The task is to find a crystal with a band gap of 0.524 eV, within 0.080 eV, among 13 crystals of space group P3m1. The band gap of each candidate is computed separately with HSE03 in VASP 6.6.1. These calculations start from structures relaxed with PBEsol.

The table lists the known mean atomic mass of every candidate.

| candidate | mean atomic mass (u) |
|---|---|
| CdHgTeS | 118.16 |
| Ga2BAs3 | 62.50 |
| Al2InBN4 | 29.45 |
| AlGaBAs3 | 55.38 |
| MnCdSe2 | 81.32 |
| Si3Ge2Sn | 58.04 |
| HfWN2 | 97.59 |
| MgZnHgS3 | 64.41 |
| GaAlN2 | 31.18 |
| HgPb3Te3S | 154.63 |
| Ga2BP3 | 40.53 |
| Al3Sb2P | 59.24 |
| Ga2BSb3 | 85.92 |

Earlier results for crystals of space group P3m1 show that those with a higher mean atomic mass mostly have a smaller band gap. This guides the choice of the next candidate.

The first run concerns AlGaBAs3 and gives 0.787 eV. The value exceeds the target, so the choice moves to a higher mean atomic mass. Ga2BAs3 (62.50 u) gives 0.589 eV. Since this agrees with the target 0.524 eV, the crystal sought has been found.